**Finding the biaxial strain in the (0001) plane at which Al5InN6 (P3m1) attains a chosen band gap**

I sought the biaxial strain in the (0001) plane at which the band gap of Al5InN6 (P3m1) reaches 1.42 eV within 0.01 eV, using LDA calculations in CP2K 2026.2. Calculations can be carried out only at the following settings: -2.4, -1.6, -0.8 and 0 %.

The first run, at -1.6 %, gave 1.51 eV. The result is too high, but one point cannot show the direction of change, so I added a run at -0.8 %. This gave 1.60 eV. A linear estimate from the last two runs places the target near -2.40 %. I therefore ran at -2.4 %, the closest setting available, and obtained 1.42 eV. The value at -2.4 %, 1.42 eV, satisfies the target. This required three runs altogether.